Runs with PBEsol in GPAW determine at which biaxial strain in the (001) plane the density of ZrHfCo4Si4 (C2/m) equals 7.810 g/cm³, within 0.010 g/cm³. The search is limited to the settings -2.4, -1.6, -0.8 and 0 %.

The first run, at -2.4 %, gives 8.034 g/cm³. Because stretching a crystal usually lowers its density, a result that is too high points to -0.8 % as the next setting. That run gives 7.883 g/cm³. A linear estimate from the last two runs puts the target near -0.03 %. We run at 0 %, the closest available setting, and obtain 7.806 g/cm³. With the result inside the tolerance around the target of 7.810 g/cm³, the search finishes after three runs.